Target: a minimum direct gap of 4.537 eV for BN (P-6m2), within 0.010 eV. Calculations with rev-vdW-DF2 in Quantum ESPRESSO search over biaxial strain in the (0001) plane. Available settings for runs: -2.4, -1.6, -0.8 and 0 %, and none in between.

The first run, at 0 %, gives 4.404 eV.
The first run used the extreme setting and gave a value that is too low, so only settings on one side remain. The next is -0.8 %, which gives 4.468 eV.
A straight line through the last two runs reaches the target at about -1.66 %. The nearest available setting, -1.6 %, gives 4.533 eV.
The result lies within tolerance, and the search is complete after three runs.